### Search for a target formation energy among crystals that contain zirconium

Among 13 crystals that contain zirconium, a crystal is sought whose formation energy equals -3.1591 eV/atom, within 0.1000 eV/atom. Each candidate is calculated in turn with SCAN in VASP 6.6.1. The mean atomic mass is already known for every candidate and is listed below.

| candidate | mean atomic mass (u) |
|---|---|
| KZr2AlO6 (Amm2) | 34.45 |
| ZrAs (rock salt) | 83.07 |
| Zr2CdHgS6 (R32) | 68.78 |
| Zr2HfWSi4 (Pm) | 82.14 |
| ZrWGe (P3m1) | 115.90 |
| SrZrAl2O6 (R32) | 32.88 |
| ZrTiSn2O6 (P4mm) | 47.25 |
| ZrMoSi2 (R-3m) | 60.84 |
| Zr2TiTaN2 (Amm2) | 73.21 |
| ZrAl3 (I4/mmm) | 43.04 |
| ZrN (NiAs type) | 52.62 |
| SrZrSeO2 (P4/mmm) | 57.96 |
| MgZrO3 (P4mm) | 32.71 |

For crystals that contain zirconium, earlier results indicate that the formation energy is mostly higher where the mean atomic mass is higher. This trend guides the choice.

The search starts with SrZrSeO2, whose formation energy is found to be -2.8446 eV/atom. Since the result exceeds the target, the next candidate is ZrN, with a lower mean atomic mass of 52.62 u. Its result is -1.9610 eV/atom. The rule of thumb fails for ZrN, whose result moved away from the target, indicating that the mean atomic mass does not account for everything. More candidates follow. Because the last result is too high, MgZrO3 is chosen next for its lower mean atomic mass, 32.71 u. It yields -3.1142 eV/atom. That crystal meets the target of -3.1591 eV/atom, and the search stops here.